### Search over biaxial strain in the (0001) plane for a given mean nearest-neighbour distance of CoNiO2 (R-3m)

Task: set the biaxial strain in the (0001) plane so that the mean nearest-neighbour distance of CoNiO2 (R-3m) is 2.095 Å, within 0.001 Å. Method: PBE. Program: VASP. The choice of setting is limited to -3.6, -2.4, -1.2 and 0 %.

At −1.2 %, the first run gives 2.089 Å. The value is too low. We know that stretching a crystal usually moves its atoms apart. So we move to 0 %. The result is 2.095 Å. This lies within the tolerance. The search is complete after two runs.